### The biaxial strain in the (100) plane at which Te6H2C7 (P-1) reaches a chosen minimum direct gap

Using r2SCAN+D4 in the unnamed code, I searched for the biaxial strain in the (100) plane at which the minimum direct gap of Te6H2C7 (P-1) equals 0.709 eV, within a tolerance of 0.005 eV. All structures had first been relaxed with HSE06+D3, and the calculations were made on those. The calculations can only be carried out at -1, -0.5, 0, +0.5 and +1 %, so the answer is limited to these settings.

The calculation at -0.5 %, the first of the series, gave 0.636 eV. Since the value was too low and the direction was not yet known, I made a second run at -1 %, obtaining 0.606 eV. The last two runs, joined by a straight line, suggest about +0.72 %. At +0.5 %, the nearest setting available, the result was 0.695 eV. That moved in the right direction but fell short, so the next run was further on, at +1 %, giving 0.710 eV. With this result the target is met within the tolerance, after four runs.